I searched 14 crystals of space group P2_1/m for a band gap of 1.249 eV, with a tolerance of 0.100 eV, calculating one candidate at a time with optB88-vdW in CP2K 2026.2. From earlier calculations I already had the mean nearest-neighbour distance of each candidate:

| candidate | mean nearest-neighbour distance (Å) |
|---|---|
| Nb2O5 | 1.859 |
| Ge2Te | 2.576 |
| Sc3AlN4 | 2.174 |
| Mo2Te3Se | 2.717 |
| BaCSNCl | 2.009 |
| HfTiN2Cl2 | 2.193 |
| W2Te3Se | 2.722 |
| HfSi2N4 | 1.784 |
| ZrSi2N4 | 1.789 |
| SnSeS | 2.681 |
| Si2SnN4 | 1.778 |
| Sn2Te | 2.869 |
| PdPtSi2 | 2.451 |
| GeSeS | 2.505 |

For crystals of space group P2_1/m, earlier results show that those with a larger mean nearest-neighbour distance mostly have a smaller band gap, so I used that to guide the choice. The first candidate is Nb2O5, and its band gap comes out as 2.531 eV. Since the value is too high, the next choice is HfTiN2Cl2, whose mean nearest-neighbour distance is larger at 2.193 Å. The result is 1.187 eV. This crystal is the one I was searching for.